At which strain along [0001] under uniaxial stress does GeC (R-3m) have a density of 5.405 g/cm³, within 0.009 g/cm³? This is determined with RPBE calculations in VASP 6.6.1. The answer must come from runs at -1.2, 0, +1.2 and +2.4 %, since these are the only settings that can be computed.

The search begins at 0 %, with a result of 5.465 g/cm³. The value is too high. Since stretching a crystal usually lowers its density, the next run uses +1.2 %, which gives 5.407 g/cm³. The target is met within the tolerance, which ends the search.